**Screening films with (100) faces that contain oxygen for a chosen electron affinity**

Which of 9 films with (100) faces that contain oxygen has an electron affinity of 3.46 eV, within 0.10 eV? To answer this, we calculate the electron affinity of one candidate after another with PBE in VASP 6.6.1. The geometries were not optimized anew: they had been relaxed beforehand with PBEsol. We begin from the values of band gap found in earlier calculations, which are given for each candidate in the table.

```
candidate	crystal structure	film	band gap (eV)
Mg5Zn2O7(100)	C2/m	9.4 Å	2.031
ZrTiO4(100)	Pmn2_1	7.8 Å	3.842
HfGeO4(100)	Cmmm	13.0 Å	1.194
GeSnO4(100)	P-42_1m	9.2 Å	1.683
NbAlO4(100)	C2/m	11.6 Å	3.364
InHO2(100)	Pmn2_1	4.9 Å	1.562
AlInO3(100)	C2/m	18.9 Å	2.587
PbO2(100)	Pbcn	10.1 Å	0.203
Ti2CO2(100)	I-4m2	9.8 Å	0.194
```

For films with (100) faces that contain oxygen, earlier results indicate that the electron affinity is mostly smaller where the band gap is larger. The choice of candidate is guided accordingly.

The search starts at PbO2(100), whose calculated electron affinity is 7.52 eV.

Since the value is too high, the next candidate should have a larger band gap. We choose NbAlO4(100) (3.364 eV), which gives 4.32 eV.

This is too high, so a crystal with a larger band gap is taken next: ZrTiO4(100), with a band gap of 3.842 eV. It gives 3.49 eV.

The value is within the tolerance of the target, and this crystal is the one sought.